Looking through crystals that contain magnesium for a target volume per atom

I looked for a crystal with a volume per atom of 29.385 Å³, within 0.800 Å³, among 14 crystals that contain magnesium, working through them one at a time with r2SCAN in VASP 6.6.1. The table below lists the mean atomic mass of each candidate, which was already known.

| candidate | structure | mean atomic mass (u) |
|---|---|---|
| MgSnO2 | P2_1/m | 43.8 |
| Mg2TeS | Cm | 52.1 |
| Mg4AsBrCl4 | Amm2 | 39.4 |
| Mg2Al3GaO8 | R-3m | 23.4 |
| Mg2Zn5CdO8 | Cm | 38.5 |
| MgSnAsP | I2_12_12_1 | 62.2 |
| MgHfN2 | I4_1/amd | 57.7 |
| Sr2MgTeO6 | Fm-3m | 42.3 |
| Mg2SeS | F-43m | 39.9 |
| MgHg3Te2S2 | P3m1 | 118.2 |
| Mg3Zn4Cd2Se9 | Cm | 70.6 |
| MgAg2SnTe4 | Ama2 | 108.6 |
| MgAlNO | Pmc2_1 | 20.3 |
| Mg3Zn2O5 | R-3m | 28.4 |

Earlier results for crystals that contain magnesium show that those with a higher mean atomic mass mostly have a larger volume per atom, and I used this to guide the choice. For Mg3Zn2O5, the first one I calculated, the result was 9.452 Å³. To bring the value up, the next candidate needed a higher mean atomic mass, so I took MgHg3Te2S2 (118.2 u), which gave 29.762 Å³. That matches 29.385 Å³, so this crystal is the one the search was after.